Locating the biaxial strain in the (0001) plane at which GaInSb2 (R3m) reached the desired in-plane stress

In this section, the biaxial strain in the (0001) plane was sought at which the in-plane stress of GaInSb2 (R3m) reached 1.193 GPa to within 0.100 GPa. The runs were made with PET-OMat-S in UPET. Calculations could be performed at -1.5, -0.75, +0.75 and +1.5 %, and at these settings alone.

The value obtained in the first run, at −0.75 %, was −0.670 GPa. Because more stretching needs more tensile stress, and the value up to this point was too low, +0.75 % was taken as the next setting. It yielded 0.625 GPa. A linear estimate from the last two runs placed the target near +1.41 %. The run was made at the nearest available setting, +1.5 %, and gave 1.192 GPa. The result was therefore close enough to the target of 1.193 GPa, and no further runs were made.